To find which of 8 crystals that contain thallium reaches a transverse speed of sound of 1.52 km/s (within 0.04 km/s), I calculated candidates one after the other using PBE in the unnamed plane-wave code. From calculations done before, the mean nearest-neighbour distance of each candidate is as follows:

```json
[
  {"candidate": "MgTiTlAg", "structure": "F-43m", "mean nearest-neighbour distance (Å)": 2.946},
  {"candidate": "ScZnTlO4", "structure": "R3m", "mean nearest-neighbour distance (Å)": 2.071},
  {"candidate": "YTlO3", "structure": "R32", "mean nearest-neighbour distance (Å)": 2.245},
  {"candidate": "ZnGaTlO4", "structure": "R3m", "mean nearest-neighbour distance (Å)": 2.024},
  {"candidate": "TlBiTe2", "structure": "R-3m", "mean nearest-neighbour distance (Å)": 3.252},
  {"candidate": "MgZrTlAg", "structure": "F-43m", "mean nearest-neighbour distance (Å)": 3.020},
  {"candidate": "ZnInTlO4", "structure": "R3m", "mean nearest-neighbour distance (Å)": 2.104},
  {"candidate": "TlPb", "structure": "R-3m", "mean nearest-neighbour distance (Å)": 3.538}
]
```

Earlier results for crystals that contain thallium show that those with a larger mean nearest-neighbour distance mostly have a lower transverse speed of sound, so I used that to guide the choice.

I started with MgZrTlAg, which gave 1.85 km/s. To bring the value down, I chose TlBiTe2, with a larger mean nearest-neighbour distance of 3.252 Å, and it gave 1.50 km/s. This one fits, and the search ended after two runs.